## Selecting from crystals of space group P-3m1 by effective electron mass

Which of 9 crystals of space group P-3m1 has an effective electron mass of 0.504 mₑ, to within 0.030 mₑ? To answer this, the effective electron mass is calculated for one candidate at a time, with LDA in FLEUR. The calculations use structures that had previously been relaxed with r2SCAN.

Each candidate's minimum direct gap, known from earlier work of this kind, is given in the table that follows.

| candidate | minimum direct gap (eV) |
|---|---|
| Sc2InN3 | 1.377 |
| Mg3P2 | 1.712 |
| La2YAl3O9 | 3.413 |
| SrAg2S2 | 0.591 |
| Mg4ZnSnO6 | 1.101 |
| LaLuSc2O6 | 3.000 |
| SrAg2Te2 | 0.629 |
| Mg4ZnHgO6 | 1.190 |
| Mg4ZnCdO6 | 2.235 |

Since earlier results for crystals of space group P-3m1 show the effective electron mass mostly to be larger when the minimum direct gap is larger, the candidates are chosen with this in mind.

Starting with LaLuSc2O6, we obtain an effective electron mass of 0.945 mₑ. That is too high, so the next candidate is a crystal with a smaller minimum direct gap: Sc2InN3, whose minimum direct gap is 1.377 eV. It gives 0.533 mₑ. The result fits the target, so this is the crystal in question. In all, two runs were made.